Matching a desired density within a set of crystals of space group R3m

The question here is which of 13 crystals of space group R3m has a density of 6.5 g/cm³, to within 0.2 g/cm³. I calculated the density of the candidates one after another with rev-vdW-DF2, using CP2K. For all candidates the mean atomic mass is available beforehand. I list it in the following table.

<table>
<tr><th>candidate</th><th>mean atomic mass (u)</th></tr>
<tr><td>GaInSbP</td><td>84.3</td></tr>
<tr><td>BiSbSe3</td><td>113.5</td></tr>
<tr><td>ZnSiP2</td><td>38.9</td></tr>
<tr><td>ZrNbCN</td><td>52.5</td></tr>
<tr><td>Li2Zn</td><td>26.4</td></tr>
<tr><td>InGe2SbTe5</td><td>113.3</td></tr>
<tr><td>Hg2TeS</td><td>140.2</td></tr>
<tr><td>Ge2SnC</td><td>69.0</td></tr>
<tr><td>Zn2TeS</td><td>72.6</td></tr>
<tr><td>Si3GeC</td><td>33.8</td></tr>
<tr><td>Ga2TeSe2</td><td>85.0</td></tr>
<tr><td>SiGe3</td><td>61.5</td></tr>
<tr><td>B2PN</td><td>16.7</td></tr>
</table>

I chose candidates using a trend seen in earlier results for crystals of space group R3m: those with a higher mean atomic mass mostly also have a higher density.

My first calculation was for Ga2TeSe2, giving 5.8 g/cm³.

The value falls short of the target. I therefore chose a candidate with a higher mean atomic mass, namely InGe2SbTe5 (113.3 u), and obtained 6.0 g/cm³.

The result lies below the target, which calls for a higher mean atomic mass. I took BiSbSe3, at 113.5 u, and its calculation gave 6.6 g/cm³.

This matches the target of 6.5 g/cm³ within the tolerance, so the search ended here after three runs.